### Identifying a crystal of suitable elastic constant C44 among crystals of space group P-6m2

To find an elastic constant C44 of 23.18 GPa within 3.00 GPa among 8 crystals of space group P-6m2, the candidates are calculated one by one with PET-MAD-S 1.6 in UPET.

Earlier calculations give the volume per atom of each candidate, listed in the following table.

| candidate | volume per atom (Å³) |
|---|---|
| Zn2In3Ag3 | 19.16 |
| HfPt4Ge | 16.28 |
| MgCdSe2 | 26.14 |
| MgHgSe2 | 27.13 |
| MgZnSe2 | 23.40 |
| V2SiS2N2 | 11.48 |
| Rh9Mo | 13.97 |
| La2TiMoN4 | 12.88 |

For crystals of space group P-6m2, earlier results indicate that the volume per atom and the elastic constant C44 mostly move in opposite directions: a larger volume per atom tends to accompany a smaller value of elastic constant C44. The choice of candidates follows this. The first candidate is MgHgSe2, with an elastic constant C44 of 17.83 GPa. Because the result is too low, MgCdSe2 is calculated next. Its volume per atom of 26.14 Å³ is smaller, and it yields 23.66 GPa. The crystal therefore meets the requirement, and no further candidate is examined.